### Controlling the maximum zone-centre phonon frequency without LO shift of GeO2 (rutile) through the biaxial strain in the (001) plane

Calculations with rigid-ion Morse in LAMMPS were used to establish the biaxial strain in the (001) plane at which GeO2 (rutile) attained a maximum zone-centre phonon frequency without LO shift of 937.3 cm⁻¹, with a tolerance of 4.0 cm⁻¹. The grid of settings comprised -2, -1, 0, +1 and +2 % only.

The first run, at -2 %, gave 1020.3 cm⁻¹. The starting run was made at the end of the available range, and its value was too high. Only settings on one side were left, and -1 % was tried next. It gave 996.6 cm⁻¹. The last step had moved in the right direction but not far enough, so the next run was made further on, at 0 %. It gave 974.5 cm⁻¹. A straight line through the last two runs reached the target at about +1.7 %. The nearest available setting was +2 %, which gave 936.5 cm⁻¹. The result met the target of 937.3 cm⁻¹ within the tolerance, so no further runs were made.